Finding the biaxial strain in the (001) plane that gives YIn3 (Cu3Au type) a wanted density

Question: at what biaxial strain in the (001) plane is the density of YIn3 (Cu3Au type) equal to 7.507 g/cm³, within 0.008 g/cm³? Method: PBEsol calculations with the unnamed code. The choice is limited to -0.5, 0, +0.5 and +1 %, the only settings at which runs can be made.

The first run, at 0 %, gives 7.562 g/cm³.

The value is too high. Since stretching a crystal usually lowers its density, the next setting to try is +0.5 %, which gives 7.510 g/cm³. That is close enough to 7.507 g/cm³, so we stop.